For Si3SnO8 (Cmmm), find the share of O replaced by N that gives a lattice parameter b of 6.187 Å, within 0.002 Å. Method LDA, program Quantum ESPRESSO. Choice of setting is restricted to 0, 3.12, 6.25 and 12.5 %.

Start at 3.12 %, giving 6.177 Å. Below target, direction unknown. Second run at 0 %: 6.165 Å. A straight line through the last two results points to about 5.7 %. 6.25 % is the nearest setting and gives 6.188 Å. This lies within tolerance. No further runs are needed.